The question here is at which pressure the lattice parameter c of NbCo2 (P6_3/mmc) reaches 15.262 Å, within 0.020 Å. I answer it with calculations using PBEsol in GPAW. Runs are possible only at the following settings: 0, 5, 10 and 20 GPa.

Starting at 20 GPa, the calculation gives 15.008 Å. So far the result is too low. It is known that pressure usually shortens the lattice parameters. That points to 10 GPa as the next setting, and it gives 15.164 Å.

Linearly, the last two runs point to about 3.7 GPa. The run at 5 GPa, as close as the settings allow, gives 15.252 Å. The target of 15.262 Å is now met within the tolerance, so the search ends after three runs.